This exercise finds the biaxial strain in the (010) plane giving Si3GeO8 (P2/m) a band gap of 5.49 eV, within 0.03 eV. All runs are HSE03 calculations in VASP. The geometries used here come from earlier relaxations with PBEsol. Only the settings -2, -1, 0, +1 and +2 % are available for runs.

At 0 %, the first calculation yields 5.65 eV.

This is too high, and one run does not show which way to go. A second run at +1 % gives 5.50 eV.

This meets the target of 5.49 eV within the tolerance, and the search stops.